# Surface energy across films that contain tellurium: finding a match to the target

The aim is to find, among 10 films that contain tellurium, a crystal whose surface energy is 0.32 J/m² to within 0.03 J/m². Each candidate is calculated in turn with SevenNet-0+D3(BJ) using SevenNet. Here are the values of mean nearest-neighbour distance for the candidates, all from earlier calculations:

| candidate | crystal structure | film | mean nearest-neighbour distance (Å) |
|---|---|---|---|
| Zn6Te5Se(100) | C2 | 6.4 Å | 2.5363 |
| ZnCdTeSe(11-20) | R3m | 8.8 Å | 2.5265 |
| Zn5Te2Se2S(11-20) | R3m | 4.1 Å | 2.4218 |
| ReTeS(001) | F-43m | 5.1 Å | 2.4600 |
| LaTeF(100) | P4/nmm | 6.4 Å | 2.7125 |
| RhAsTe(001) | P2_13 | 12.3 Å | 2.4888 |
| FeTeSe(100) | Pmn2_1 | 5.6 Å | 2.2838 |
| ZnHg2Te2Se(100) | I-4m2 | 6.7 Å | 2.6409 |
| MgHgTe2(11-20) | R3m | 4.6 Å | 2.7471 |
| ZnTe(10-10) | wurtzite | 7.4 Å | 2.5796 |

Earlier results for films that contain tellurium show that those with a larger mean nearest-neighbour distance mostly have a lower surface energy, which helps guide the choice of the next candidate. First up is ReTeS(001), with a result of 0.64 J/m². The result is too high, so a crystal whose mean nearest-neighbour distance is larger comes next. That is ZnTe(10-10) (2.5796 Å), which gives 0.40 J/m². From a straight line through the last two points, the target should lie at a mean nearest-neighbour distance of around 2.6195 Å. ZnHg2Te2Se(100), at 2.6409 Å, is the closest of those left and gives 0.33 J/m². That matches the target of 0.32 J/m², and the search ends after three runs.